### Which shear strain between [110] and [001] gives InN (zinc blende) the wanted mean nearest-neighbour distance

This exercise finds the shear strain between [110] and [001] giving InN (zinc blende) a mean nearest-neighbour distance of 2.160 Å, within 0.001 Å. All runs are r2SCAN calculations in the unnamed code. The calculations can be set up for the following settings and no others: 0, +2.25, +4.5 and +6.75 %.

Starting at +6.75 % gives 2.151 Å.

The first result, taken at an end of the range, was too low. This leaves only one direction open. Running with +2.25 % gives 2.160 Å.

This meets the target of 2.160 Å within the tolerance, and the search stops.